At which share of Cs replaced by Rb does the Debye temperature of CsCl (CsCl type) come to 176.53 K, within 2.00 K? Calculations with PET-OMAD-S, carried out in UPET, are used to answer this. A run may be performed at each of the settings 0, 33.3, 66.7 and 100 %, but at no other setting.

Starting at 33.3 %, the calculation gives 167.79 K. The value is too low, but the direction in which to move is not yet known. A second run is therefore made at 100 %, giving 195.39 K.

The straight line through the two most recent results meets the target at roughly 54 %. At 66.7 %, the nearest setting available, the result is 177.38 K. The result agrees with the target of 176.53 K within the tolerance, so the search is complete after three runs.